### A screen of films with (110) faces for a chosen ionisation energy

To find which of 10 films with (110) faces reaches an ionisation energy of 4.7 eV within 0.2 eV, the candidates are calculated in turn with HSE06@PBE in GPAW. The crystal structures used here were relaxed beforehand with r2SCAN. The table below lists the band gap of each candidate, taken from earlier calculations.

| candidate | crystal structure | film | band gap (eV) |
|---|---|---|---|
| AlPO4(110) | C222_1 | 5.1 Å | 7.7 |
| Pb2TeSe(110) | P4mm | 6.3 Å | 1.5 |
| HfSnO4(110) | I4_1md | 7.2 Å | 4.0 |
| Zn2CdS3(110) | Cmc2_1 | 11.7 Å | 3.2 |
| Rb2SiF6(110) | Fm-3m | 6.1 Å | 8.6 |
| TlI(110) | CsCl type | 8.9 Å | 2.3 |
| ZnS(110) | zinc blende | 3.8 Å | 4.0 |
| Ga2InP3(110) | Cmc2_1 | 11.6 Å | 2.2 |
| AlGa2As3(110) | Cmc2_1 | 11.8 Å | 2.0 |
| Ba2MgSO6(110) | Fm-3m | 11.0 Å | 3.0 |

Among films with (110) faces, a larger band gap has mostly gone with a higher ionisation energy in earlier results. This trend guides the choice of candidates.

The first crystal to be calculated is AlPO4(110), and the result is 9.8 eV.

Because the value is too high, the search turns to Pb2TeSe(110), which has a smaller band gap (1.5 eV). The calculation gives 4.7 eV.

The search is complete after two runs, because this crystal matches the target within the tolerance.